Tuning the volume per atom of Ba2HfTiO6 (P4/mmm) by strain along [100] under uniaxial stress

At what strain along [100] under uniaxial stress is the volume per atom of Ba2HfTiO6 (P4/mmm) equal to 14.008 Å³, within 0.008 Å³? We answer with PBE runs in VASP 6.6.1. Only the settings -2.25, -1.5, -0.75 and 0 % can be used for runs.

The first run, at -1.5 %, gives 13.900 Å³. With the value too low and given that stretching a crystal usually gives it more volume, the search moves to 0 %. Result: 14.011 Å³. This lies within the tolerance, so the search ends after two runs. To hit 14.008 Å³ exactly, interpolation between the runs suggests about -0.041 %.